On the formation energy of crystals that contain zirconium and the choice of a crystal with a set value

Among 10 crystals that contain zirconium, a crystal with a formation energy of −1.63 eV/atom, within 0.10 eV/atom, was sought by calculating the formation energy of one candidate after another with PBEsol in VASP 6.6.1. The table below lists the candidates together with their mean nearest-neighbour distance, taken from earlier calculations.

| candidate | structure | mean nearest-neighbour distance (Å) |
|---|---|---|
| ZrTa | P-3m1 | 2.95 |
| Sr3Zr2RuO9 | P-3m1 | 2.17 |
| ZrTaC2 | P4/mmm | 2.26 |
| ZrMn2PbO6 | R3 | 2.00 |
| Zr2TaNbN4 | Pmm2 | 2.21 |
| ZrTiPd2Si4 | Pm | 2.47 |
| Zr3SiO8 | Immm | 1.92 |
| ZrTa2C3 | Cmcm | 2.22 |
| Sr3Zr2HfO9 | Cmmm | 2.22 |
| Zr2TiGeO8 | I-4 | 1.87 |

The choice was guided by earlier results for crystals that contain zirconium, in which a larger mean nearest-neighbour distance usually accompanied a higher formation energy. The initial candidate, Zr2TiGeO8, has a calculated formation energy of −3.03 eV/atom. Since the value falls short of the target, the next candidate is Zr2TaNbN4, whose mean nearest-neighbour distance is larger at 2.21 Å. Its result is −1.62 eV/atom. This crystal is therefore the one that was sought, and the search ended there.